## Pressure and the lattice parameter b of AlGa7N8 (Cm): locating a target value

Exercise: at which pressure does the lattice parameter b of AlGa7N8 (Cm) reach 3.174 Å, within 0.002 Å? We answer this with calculations using CHGNet 0.3.0 in the chgnet package. Only the following settings can be computed: 0, 2, 4, 6 and 8 GPa.

The first run is at 0 GPa. It gives 3.208 Å. We have a value that is too high. It is known that pressure usually shortens the lattice parameters. This points to 2 GPa as the next setting. That run gives 3.197 Å. Fit a straight line to the last two points. The target falls at about 6.2 GPa. So the next run is at 6 GPa. It gives 3.174 Å. This meets the target of 3.174 Å within the tolerance. The search took three runs.